At which biaxial strain in the (001) plane does Al5Ag3 (P4/mmm) have a density of 5.718 g/cm³, within 0.010 g/cm³? This is determined with PET-OMAD-S calculations in UPET 0.3.1. Only the following settings are available for runs: 0, +1, +2 and +3 %.

Run 1 is at 0 %: 5.857 g/cm³. Stretching a crystal usually lowers its density. As the value is too high, +2 % is the next setting to try. It gives 5.714 g/cm³. This meets the target: +2 % gives 5.714 g/cm³, after two runs.